A search among crystals that contain titanium for a prescribed transverse speed of sound

Among 14 crystals that contain titanium, a crystal is sought whose transverse speed of sound equals 3.9 km/s to within 0.1 km/s. Candidates are calculated one after the other with PET-OMAD-S in UPET 0.3.1.

Prior to the search, the mean atomic mass of each candidate is known. These values are given below.

```
candidate	structure	mean atomic mass (u)
TiNbC2	P2/m	41
Ba2HfTiO6	Fm-3m	60
MgTiB4	Pmmm	19
TiNbMo2	P2/m	83
TiVWSi6	P2	50
HfTi2WSi4	Pm	71
ZrHf3TiN5	Imm2	74
Lu3TiH8	Pm-3m	48
TiTaRh6	Fm-3m	106
Ti3Ga	P6_3/mmc	53
TiNbMo2Si8	Pm	46
Ti4Fe3Re	Im-3m	68
Hf2TiNbN4	Pmn2_1	69
Zr2Ti2CN3	R3m	42
```

In earlier results for crystals that contain titanium, the mean atomic mass and the transverse speed of sound mostly move in opposite directions: a higher mean atomic mass goes with a lower transverse speed of sound. This is used to select candidates.

The search begins with Zr2Ti2CN3, which gives 4.8 km/s. This is too high, so a crystal with a higher mean atomic mass is taken next: Ti3Ga, whose mean atomic mass is 53 u. It gives 3.2 km/s. A straight line through the last two results puts the target at a mean atomic mass of about 48 u. Of those left, Lu3TiH8 comes nearest (48 u), and it gives 2.8 km/s. Against the rule of thumb, Lu3TiH8 lies further from the target than the previous candidate. The mean atomic mass alone therefore does not determine the result, and the search proceeds. With the value too low, TiNbMo2Si8 is chosen next for its lower mean atomic mass of 46 u. Its result is 3.9 km/s. This crystal is therefore the one sought, and the search ends.